The question is at which biaxial strain in the (001) plane the mean nearest-neighbour distance of CdZnS2 (P-4m2) reaches 2.3709 Å, within 0.0020 Å. I answered it with Stillinger-Weber calculations in LAMMPS. We can only run at -4.5, -3, -1.5 and 0 %, which means the closest match among those is the best we can report.

The first run, at -3 %, gives 2.3777 Å.

The value so far is too high. Since stretching a crystal usually moves its atoms apart, the next setting to try is -4.5 %, which gave 2.3667 Å. The target of 2.3709 Å falls between the results for -4.5 % and -3 %, two neighbouring settings, yet neither one is close enough. -4.5 % comes nearest at 2.3667 Å. Interpolating linearly between them puts the target at roughly -3.9 %.